### Picking from crystals that contain germanium a crystal with the right band gap

The question was which of 11 crystals that contain germanium has a band gap of 0.725 eV, to within 0.100 eV. I calculated the band gap for one candidate at a time with r2SCAN in GPAW. These calculations start from structures relaxed earlier with LDA.

Here are the candidates with their mean atomic mass, which we already know:

| candidate | structure | mean atomic mass (u) |
|---|---|---|
| GeSn2C | R3m | 80.52 |
| HfCo6Si2Ge4 | P-6m2 | 67.60 |
| SiGe2 | Pmn2_1 | 57.78 |
| Si2Ge9Sn | Cm | 69.05 |
| TiGeC2 | P6_3mc | 36.13 |
| GeSn | NiAs type | 95.67 |
| GeO2 | rutile | 34.88 |
| ZrGeO3 | Amm2 | 42.37 |
| SiGe3 | R3m | 61.49 |
| GeSn | zinc blende | 95.67 |
| ZnCu2GeTe4 | I-42m | 96.94 |

Within crystals that contain germanium, earlier results point to a smaller band gap for those with a higher mean atomic mass in most cases, so I used that as a guide.

Si2Ge9Sn was calculated first and gave a band gap of 0.394 eV. That is too low, so the next candidate had a lower mean atomic mass: SiGe3, at 61.49 u. It gave 0.676 eV. So this is the crystal in question, and the search ended after two runs.